Our aim was to find a candidate among 10 crystals that contain gallium with a shear modulus within 1 GPa of 55 GPa. The calculations were done one crystal at a time in CP2K with LDA. For each candidate, the mean nearest-neighbour distance is known from previous calculations:

| candidate | structure | mean nearest-neighbour distance (Å) |
|---|---|---|
| GaInAsP | Pmm2 | 2.43 |
| Ga7AsP6 | R3m | 2.34 |
| Al2GaSb3 | P3m1 | 2.63 |
| Al2GaAs3 | P3m1 | 2.44 |
| Al3GaO6 | R3 | 1.86 |
| GaCuTeS | Cc | 2.34 |
| Ga3InTe4 | P3m1 | 2.60 |
| Al3GaBiAs3 | R3m | 2.47 |
| GaInS2 | P-6m2 | 2.41 |
| Ga2CdS4 | spinel | 2.45 |

To pick candidates, we used a trend from earlier results for crystals that contain gallium. There, a larger mean nearest-neighbour distance mostly comes with a lower shear modulus.

1. The first candidate is Al2GaAs3, and its shear modulus comes out as 44 GPa.
2. That falls short of the target. Moving to a smaller mean nearest-neighbour distance, we tried GaInS2 at 2.41 Å, which gives 20 GPa.
3. For GaInS2, the result moved away from the target, against the rule of thumb, so the mean nearest-neighbour distance is not all that counts. We carried on with the search. Falling short of the target, I turned to a crystal with a smaller mean nearest-neighbour distance, Ga7AsP6 at 2.34 Å. It gives 55 GPa.

That is close enough, so this is the one.